My goal was an electron affinity of 3.38 eV for Si3Sn (Pmn2_1), within 0.03 eV, by adjusting the thickness of a hydrogen-capped film with (100) faces. I did the calculations in GPAW at the HSE06@PBE level. Before these calculations I had relaxed the crystal structures with r2SCAN. Any run I do has to be at one of 4, 6, 8.1 and 10.1 Å, as no other settings are possible.

The first calculation was at 4 Å. It came out at 2.74 eV.

The value from my first run was too low, and that run had used the last setting available in that direction. That left one side only, so I tried 6 Å and got 3.10 eV.

The last step went the right way but not far enough, so I went on to 10.1 Å. It gave 3.36 eV.

Close enough to the target, so I stopped here.

I have put all of these runs in a table below, in the order they were done.

| thickness (Å) | electron affinity (eV) |
|---|---|
| 4 | 2.74 |
| 6 | 3.10 |
| 10.1 | 3.36 |